# Search among crystals that contain titanium for a given formation energy

This search looks for a formation energy of −2.5043 eV/atom, within 0.1000 eV/atom, among 13 crystals that contain titanium. Each candidate is calculated in turn, using PBEsol in VASP. The table lists the mean nearest-neighbour distance of each candidate from earlier calculations.

<table>
<tr><th>candidate</th><th>structure</th><th>mean nearest-neighbour distance (Å)</th></tr>
<tr><td>ZrHfTi2Nb2N6</td><td>C2</td><td>2.15</td></tr>
<tr><td>Ti3Ag5</td><td>P4/mmm</td><td>2.79</td></tr>
<tr><td>ZrTiPb2O6</td><td>Fm-3m</td><td>2.14</td></tr>
<tr><td>HfTiSiC</td><td>Pmn2_1</td><td>2.22</td></tr>
<tr><td>Y2Ti2O7</td><td>C2/m</td><td>1.90</td></tr>
<tr><td>BaCaZrTiO6</td><td>F-43m</td><td>2.15</td></tr>
<tr><td>Ti3Rh2Mo</td><td>P4/mmm</td><td>2.65</td></tr>
<tr><td>TiCrCO</td><td>Cm</td><td>2.00</td></tr>
<tr><td>ZrTi2N</td><td>Cmmm</td><td>2.10</td></tr>
<tr><td>TiAl4Cu</td><td>I4/mmm</td><td>2.62</td></tr>
<tr><td>TiCd</td><td>R-3m</td><td>2.89</td></tr>
<tr><td>ZrHfTi2O8</td><td>P-1</td><td>1.97</td></tr>
<tr><td>TiNbCu4</td><td>F-43m</td><td>2.55</td></tr>
</table>

Earlier results for crystals that contain titanium show that those with a larger mean nearest-neighbour distance mostly have a higher formation energy. This guides the choice. The search begins with Y2Ti2O7, which gives −3.4380 eV/atom. This falls short. The next candidate, ZrTiPb2O6, has a larger mean nearest-neighbour distance of 2.14 Å. Its result is −2.4675 eV/atom. This is the one that was looked for. The search stops after two runs.